The question was which of 13 crystals of space group P3m1 has a maximum zone-centre phonon frequency without LO shift of 285.9 cm⁻¹, within 30.0 cm⁻¹. We calculated the maximum zone-centre phonon frequency without LO shift for one candidate at a time with LDA in the unnamed code.

Values of volume per atom for all candidates were available from earlier calculations:

| candidate | volume per atom (Å³) |
|---|---|
| GaInSb2 | 30.61 |
| Al2SbP3 | 22.79 |
| Mg6TeSe3S2 | 25.13 |
| GaInP2 | 22.12 |
| CaZnO2 | 13.82 |
| InAlN2 | 12.58 |
| AlAgO2 | 11.83 |
| Ta2GeC | 16.24 |
| GaIn3N4 | 14.05 |
| GaInN2 | 13.02 |
| In3BN4 | 12.78 |
| GaAlN2 | 10.64 |
| Al2GaP3 | 19.91 |

Earlier results had shown that, for crystals of space group P3m1, the volume per atom and maximum zone-centre phonon frequency without LO shift mostly move in opposite directions, a larger volume per atom going with a lower maximum zone-centre phonon frequency without LO shift. This informed the choice.

The search began with GaIn3N4. Its maximum zone-centre phonon frequency without LO shift was 670.1 cm⁻¹. This was too high, so a crystal with a larger volume per atom came next: Al2SbP3, whose volume per atom is 22.79 Å³. It gave 456.7 cm⁻¹. From a linear estimate through the last two results, the target lay near a volume per atom of 29.79 Å³. Of the candidates left, GaInSb2 came closest with 30.61 Å³. It gave 212.5 cm⁻¹. This was too low, so a crystal with a smaller volume per atom came next: Mg6TeSe3S2, whose volume per atom is 25.13 Å³. It gave 383.6 cm⁻¹. The search was closed after four runs without finding a suitable crystal. To reach 285.9 cm⁻¹, the volume per atom would have had to lie between 25.13 Å³ and 30.61 Å³, going by the rule and the results obtained. The untried candidates all fell outside this range. The closest value recorded was 212.5 cm⁻¹, for GaInSb2.